The target is a lattice parameter c of 5.433 Å for ZnGeP2 (P-4m2), within 0.002 Å. The setting to vary is the share of Ge replaced by Si. Each run uses PBEsol in the unnamed code. We can run the calculation at 0, 33.3, 66.7 and 100 % only.

First run: 33.3 %. Result: 5.442 Å.

This is too high. One run does not show which way to go. So a second run is made at 0 %. It gives 5.450 Å.

A straight line through the last two runs reaches the target at about 71 %. The nearest available setting is 66.7 %. It gives 5.432 Å.

This meets the target 5.433 Å. No further runs are needed.